A search among crystals of space group P-43m for a wanted volume per atom

Calculations with PBEsol+D3 in SIESTA are used to search 11 crystals of space group P-43m. The target is a volume per atom of 24.0 Å³, with a tolerance of 0.6 Å³. One candidate is calculated at a time. Below, the candidates appear with their known mean atomic mass.

```
candidate	mean atomic mass (u)
Ga3BAs4	65
In4AsP3	78
BaNa3LuSe4	77
Cd4SeS3	78
ZnCd3O4	58
AlB3P4	23
Hg4TeSe3	146
Zn4TeSe3	78
Al3InAs4	62
Zn4S3O	47
Ga3BN4	35
```

Earlier results for crystals of space group P-43m show a pattern. Those with a higher mean atomic mass mostly have a larger volume per atom. This guides the choice of candidates.

First, Hg4TeSe3 is calculated. Its volume per atom is 29.5 Å³. Too high. We move to a lower mean atomic mass and select In4AsP3, with 78 u. There the value is 26.1 Å³. On a linear estimate, the target corresponds to a mean atomic mass of about 36 u. The nearest remaining candidate is Ga3BN4, with a mean atomic mass of 35 u. It yields 9.8 Å³. A straight line through the two latest results suggests a mean atomic mass of about 72 u. Since BaNa3LuSe4 lies nearest, at 77 u, it is calculated next. The value is 31.5 Å³. A linear estimate from the last two results points to a mean atomic mass near 62 u. The closest candidate left is Al3InAs4, with 62 u. Its value is 24.1 Å³. The search is complete after five runs. This is the crystal sought.